Question: which of 14 crystals that contain indium reaches a formation energy of −0.30 eV/atom, to within 0.07 eV/atom? Candidates are run one after another with r2SCAN in VASP. The mean nearest-neighbour distance of every candidate is already known from earlier calculations:

| candidate | structure | mean nearest-neighbour distance (Å) |
|---|---|---|
| AlInCu2O4 | C2/m | 1.8934 |
| InAg2Sn | Cmmm | 3.0886 |
| Al2GaInSbAsP2 | Cm | 2.4674 |
| In4CoCu7 | P-3m1 | 2.6229 |
| In5Bi2AsP2 | Cm | 2.6475 |
| Y2ScInO6 | R3 | 2.1312 |
| Y3InN4 | C2/m | 2.4103 |
| Al2In4SbN5 | Cm | 2.0466 |
| InAu4Bi | R3 | 2.8757 |
| InP3 | R-3m | 2.3124 |
| InIrP | half-Heusler | 2.6276 |
| Zr4AlInN2 | P-6m2 | 2.4649 |
| Ga3In2P5 | R3m | 2.4050 |
| In2SnTe4 | I-4m2 | 2.9520 |

Since earlier results for crystals that contain indium show a larger mean nearest-neighbour distance mostly going with a higher formation energy, the search follows that pattern when choosing candidates.

1. First up is InP3. Its formation energy comes out at −0.14 eV/atom.
2. That is too high, so next comes a crystal with a smaller mean nearest-neighbour distance: Al2In4SbN5, at 2.0466 Å. It gives −0.30 eV/atom.

That matches the target of −0.30 eV/atom, so the search ends here.